**On the choice of thickness of a film with (11-20) faces that gives ZnHgSeS (P3m1) a desired minimum direct gap**

We ask what thickness of a film with (11-20) faces brings the minimum direct gap of ZnHgSeS (P3m1) to 1.035 eV, allowing a deviation of 0.050 eV. The answer is sought through calculations with PBEsol in VASP. The calculations, however, can be carried out only at the settings 4, 6.1, 8.1 and 10.1 Å, and the answer must therefore be sought among these values.

The search opens with a run at 4 Å, which gives 2.025 eV. The search began at an end of the available settings, where the result proved too high. With every remaining option on the opposite side, the natural next step was 8.1 Å, and it produced 1.294 eV. This is closer, though not yet close enough, so we continue in the same direction to 10.1 Å, where the result is 1.052 eV. With this value inside the tolerance, the search comes to an end.